**Searching crystals of three elements for a given Young's modulus**

Target: Young's modulus equal to 15 GPa within 3 GPa, among 16 crystals of three elements. Method rev-vdW-DF2, code VASP 6.6.1, one candidate per run.

Each candidate already has a calculated volume per atom from earlier work. These are the values:

| candidate | volume per atom (Å³) |
|---|---|
| GeSnS2 (Pmc2_1) | 22.651 |
| Fe2SeS (P4mm) | 17.008 |
| SiGeS4 (I4_1/a) | 21.502 |
| Sn2H2Se (C2/m) | 20.681 |
| CdFeO2 (P4/mmm) | 11.748 |
| Ga3InS4 (Cm) | 22.828 |
| Ni2SeS (P4mm) | 16.969 |
| In2BrCl (Amm2) | 30.782 |
| GaInS2 (C2/m) | 24.185 |
| MoTeSe (P6_3mc) | 22.765 |
| PtTeO (P3m1) | 16.518 |
| Mg3H4O5 (P-3m1) | 8.341 |
| TaCrS4 (P-6m2) | 17.705 |
| Si2Te3S (P1) | 32.112 |
| Al2SeS (Cm) | 23.760 |
| InGeTe3 (P-31m) | 31.915 |

For crystals of three elements, previous results show a trend: larger volume per atom, mostly lower Young's modulus. The choice of candidates follows it. Fe2SeS first: 69 GPa. Too high, so next a crystal with a larger volume per atom: In2BrCl (30.782 Å³), which gives 21 GPa. That is above target. Next is Si2Te3S, with a larger volume per atom of 32.112 Å³. Result: 17 GPa. This crystal meets the target within the tolerance. Total: three runs.